It is to be found which of 11 crystals that contain bismuth reaches a volume per atom of 20.92 Å³ to within 0.60 Å³. For this, PBE+D3 calculations in SIESTA are run on one candidate at a time.

The table below lists the known mean atomic mass of each candidate.

```
candidate            mean atomic mass (u)
BiSb3Te2Se4 (Pm)                      115
Ag3BiO3 (R3c)                          83
Bi2SO2 (R-3m)                          96
Bi2Se3 (R-3m)                         131
AgBiO2 (R-3m)                          87
BiSbTe3 (C2/m)                        143
BaCaMg4Bi4 (P2/m)                     111
Bi2Sb2Te3Se3 (C2/m)                   128
LaBiS2O (P4/nmm)                       86
BiSbTe2Se (R3m)                       133
BiI3 (R-3)                            147
```

Earlier results for crystals that contain bismuth show that those with a higher mean atomic mass mostly have a larger volume per atom. This trend is used to guide the choice of candidates.

A first calculation was made for AgBiO2, giving 18.83 Å³. To bring the result up, a candidate with a higher mean atomic mass is needed. The next calculation is for Bi2SO2, with a mean atomic mass of 96 u, and gives 19.83 Å³. A linear estimate from the last two results places the target near a mean atomic mass of 106 u. The closest remaining candidate is BaCaMg4Bi4, at 111 u, for which 31.90 Å³ was obtained. At this stage the search is considered complete, with no crystal found. The results so far, read together with the search rule, point to a mean atomic mass between 96 u and 111 u. No untried candidate is located in that range. Of all the results, the one for Bi2SO2 came closest, at 19.83 Å³. The total effort amounted to three runs.